Among 8 crystals of three elements, we seek one with a Debye temperature of 211.6 K within 6.0 K. The calculations use MACE-MPA-0 as implemented in MACE, one candidate at a time.

Known values of the volume per atom, from earlier calculations, are listed for each candidate in the table.

| candidate | volume per atom (Å³) |
|---|---|
| Ca2MgS3 (Immm) | 21.549 |
| HfCrC2 (P4/mmm) | 10.644 |
| Cd3BiO8 (R-3m) | 18.759 |
| Si8Ge3C5 (I-4m2) | 13.927 |
| TaMoC2 (P4/mmm) | 10.871 |
| ZrNiSi2 (Pmc2_1) | 14.968 |
| Co4Ni5Mo3 (P4/mmm) | 11.764 |
| NbAlRu2 (P4/mmm) | 14.945 |

Earlier results for crystals of three elements show that a larger volume per atom mostly goes with a lower Debye temperature. This trend guides the choice of candidates. Our first candidate, Co4Ni5Mo3, yields 447.9 K. This exceeds the target. The next candidate has a larger volume per atom. We choose Cd3BiO8, with 18.759 Å³, which yields 210.3 K. It matches 211.6 K within the tolerance. The search ends after two runs.